## Workflow record: ionisation energy of Si (diamond) controlled by thickness of a hydrogen-capped film with (001) faces

This search looked for the thickness of a hydrogen-capped film with (001) faces that brought the ionisation energy of Si (diamond) to 4.758 eV, with a tolerance of 0.030 eV, using PBEsol in CP2K. Runs were possible only at the following settings: 5.4, 10.9, 16.3 and 21.7 Å.

A first calculation was made at 5.4 Å. The result was 5.368 eV. A value that was too high came from the first run, which had used the setting at the end of the range. The search therefore continued with 10.9 Å on the only side left, and this run gave 4.984 eV.

Continuing in the same direction, the next run was made at 16.3 Å. The result was 4.832 eV. The change was in the right direction but too small. A run further on, at 21.7 Å, gave 4.757 eV. This was within the tolerance of the target, and the search ended after four runs.

For reference, the runs described above are listed below in the order in which they were made.

| thickness (Å) | ionisation energy (eV) |
|---|---|
| 5.4 | 5.368 |
| 10.9 | 4.984 |
| 16.3 | 4.832 |
| 21.7 | 4.757 |